One candidate at a time, PET-OMat-S runs in UPET 0.3.1 look for a crystal among 11 crystals of space group Cmm2 with a maximum zone-centre phonon frequency without LO shift of 286.7 cm⁻¹, within 20.0 cm⁻¹.

Earlier calculations give the volume per atom of each candidate:

| candidate | volume per atom (Å³) |
|---|---|
| TaW2Mo | 16.5 |
| In8Te6SeS | 32.5 |
| IrRuW2O8 | 11.5 |
| TaAgW2 | 17.0 |
| Ta5W3 | 17.4 |
| Hf2TiWO8 | 12.1 |
| Hf2NbAlO8 | 11.7 |
| HfTi2WO8 | 11.6 |
| Ta2MoO8 | 14.1 |
| MgCd3Se2S2 | 27.2 |
| MnFeCo2 | 11.3 |

Among crystals of space group Cmm2, those whose volume per atom is larger have mostly shown a lower maximum zone-centre phonon frequency without LO shift in earlier results. The search uses this as a guide.

Starting with MgCd3Se2S2, the calculated maximum zone-centre phonon frequency without LO shift is 309.1 cm⁻¹. The result is too high. Next comes In8Te6SeS, whose volume per atom is larger (32.5 Å³). It gives 279.9 cm⁻¹. This crystal fits the target, so the search stops here.